Crystals of three elements: selection of a crystal with a given maximum zone-centre phonon frequency without LO shift

For 13 crystals of three elements, the task is to find one whose maximum zone-centre phonon frequency without LO shift equals 398.84 cm⁻¹ within 20.00 cm⁻¹, by calculating the maximum zone-centre phonon frequency without LO shift of single candidates in MACE 0.3.16 with MACE-MPA-0. The following values of volume per atom were taken from earlier calculations on the candidates.

```
candidate	volume per atom (Å³)
CdCu2O3 (P3m1)	13.2
LuAlO3 (R-3c)	10.0
LaSc3O6 (R3)	13.0
ErNbO4 (Cmmm)	13.5
Si14GeC (P-42m)	19.1
TaSbS5 (Cmcm)	35.8
InNi2Sb (P2_1)	16.8
VSi4C5 (Imm2)	10.8
VMoC2 (P4/mmm)	9.8
W5Si6Ge4 (Cm)	14.2
HfSnO4 (Cmmm)	12.7
GdRu3Si2 (P6/mmm)	16.5
Hg2SeS (R-3m)	23.3
```

Among crystals of three elements, a larger volume per atom has mostly been found together with a lower maximum zone-centre phonon frequency without LO shift in earlier results, and the search is guided accordingly.

The search begins with CdCu2O3, giving 521.11 cm⁻¹. As the last result is too high, GdRu3Si2, with a larger volume per atom (16.5 Å³), was calculated next and gave 392.79 cm⁻¹. The value falls within the tolerance, so the search was stopped at this crystal.